To find where the band gap of ZnTe (zinc blende) equals 1.988 eV within 0.005 eV, we vary the biaxial strain in the (001) plane and calculate each setting with HSE06 in PySCF 2.15.1. The calculations start from structures relaxed with PBEsol. We compute this quantity only at -0.8, 0, +0.8 and +1.6 %.

Starting at +1.6 %, we obtain a value of 1.805 eV. Because the first run sits at an extreme setting and its value falls short of the target, every remaining candidate lies on one side. The next run uses 0 % and yields 1.976 eV. The last step goes the right way but not far enough, so we continue to -0.8 %, which gives 1.988 eV. This run satisfies the tolerance and completes the search.